Among 10 crystals with the fluorite structure that contain silicon, one is sought whose minimum optical phonon frequency equals 340.2 cm⁻¹ within 7.0 cm⁻¹. Each candidate is calculated in turn with PBEsol in VASP. From earlier calculations, the mean nearest-neighbour distance is known for every candidate. The values are shown below.

```
candidate  mean nearest-neighbour distance (Å)
CrSi2                                     2.42
SiO2                                      1.97
TiSi2                                     2.54
CoSi2                                     2.30
IrSi2                                     2.46
SiPb2                                     3.03
PdSi2                                     2.49
RuSi2                                     2.44
SiGe2                                     2.66
NiSi2                                     2.33
```

In earlier results for crystals with the fluorite structure that contain silicon, those with a larger mean nearest-neighbour distance mostly had a lower minimum optical phonon frequency. The search relies on this trend when choosing candidates. The first candidate is NiSi2, whose minimum optical phonon frequency comes out as 310.2 cm⁻¹. Since the result is below the target, a crystal with a smaller mean nearest-neighbour distance is chosen next. This is CoSi2, whose mean nearest-neighbour distance is 2.30 Å, and its result is 341.1 cm⁻¹. This crystal meets the target of 340.2 cm⁻¹ within the tolerance, and the search ends after two runs.